Using MACE 0.3.16 with MACE-MPA-0, the volume per atom was computed candidate by candidate to find which of 9 crystals of space group P4/mmm comes to 14.792 Å³ within 0.200 Å³.

The table that follows gives the mean atomic mass of each candidate, known in advance.

| candidate | mean atomic mass (u) |
|---|---|
| Co2Ni9Pt | 70.1 |
| CuPdIr4 | 156.5 |
| HfTiZnPd | 99.5 |
| Ta3Mo | 159.7 |
| BaSr2Ti3O9 | 40.0 |
| CsSnI2Cl | 108.2 |
| YTaGe2O6 | 51.1 |
| FeNi4Ir2Ge | 93.5 |
| SrSc2TiO6 | 32.1 |

Since, for crystals of space group P4/mmm, a higher mean atomic mass has mostly been found together with a larger volume per atom, this trend served as a guide for the choice.

Calculation starts with SrSc2TiO6, which gives 12.923 Å³. Below target. Next is BaSr2Ti3O9, chosen for its higher mean atomic mass (40.0 u), with the result 12.544 Å³. The result for BaSr2Ti3O9 moved away from the target, contrary to the rule of thumb, so the mean atomic mass is evidently not all that counts. Since the value is below the target, the next choice is YTaGe2O6, whose mean atomic mass is higher at 51.1 u. The result is 14.746 Å³. Because this result lies within the tolerance, this crystal is the one sought, identified after three runs.